For GaSb (zinc blende), the strain along [001] under uniaxial stress giving a volume per atom of 28.669 Å³ within 0.020 Å³ is sought by calculation (PBEsol, VASP). Only the following settings are open for runs: 0, +1, +2 and +3 %.

At 0 % the first run gives 28.540 Å³.

With the value too low, +1 % is taken next, since stretching a crystal usually gives it more volume. Obtained: 28.661 Å³.

That meets the target 28.669 Å³ within tolerance. Search stopped after two runs.